The task is to find the pressure that brings the product of resistivity and mean free path of ZrMo2 (cubic Laves) to 11.467 ×10⁻¹⁶ Ω m², within 0.060 ×10⁻¹⁶ Ω m². Each run uses r2SCAN in the unnamed plane-wave code. Runs are possible at 0, 2.5, 5 and 10 GPa only.

The initial setting is 0 GPa, and the result is 11.940 ×10⁻¹⁶ Ω m². The first result, from a setting at the end of the range, lies above the target. The remaining settings all lie on one side, and the search picks 2.5 GPa from them. This run returns 11.791 ×10⁻¹⁶ Ω m². By a linear estimate from the last two runs, the target lies at about 7.9 GPa. At the nearest setting, 10 GPa, the result is 11.328 ×10⁻¹⁶ Ω m². The runs at 2.5 GPa and 10 GPa enclose the target. A run at 5 GPa, between them, gives 11.640 ×10⁻¹⁶ Ω m². No available setting meets the target of 11.467 ×10⁻¹⁶ Ω m². It lies between the results for the neighbouring settings 5 GPa and 10 GPa, neither of which comes close enough. The nearer one, 10 GPa, gives 11.328 ×10⁻¹⁶ Ω m², and linear interpolation places the target near 7.8 GPa.